Finding the pressure at which P3N5 (Imm2) has the desired band gap

For P3N5 (Imm2), the pressure is sought at which the band gap equals 2.68 eV to within 0.01 eV. The calculations use LDA in GPAW. Structural relaxation had been carried out earlier with r2SCAN, not with the method of these calculations. Runs may be made at 0, 4, 8 and 16 GPa. No other settings are possible.

A first run is made at 0 GPa. It gives 2.57 eV. The first value, obtained at the extreme setting, falls short of the target. Only one side is left open, and the next run, with 8 GPa, gives 2.68 eV. Since this is within the tolerance, the search is closed, having taken two runs in total.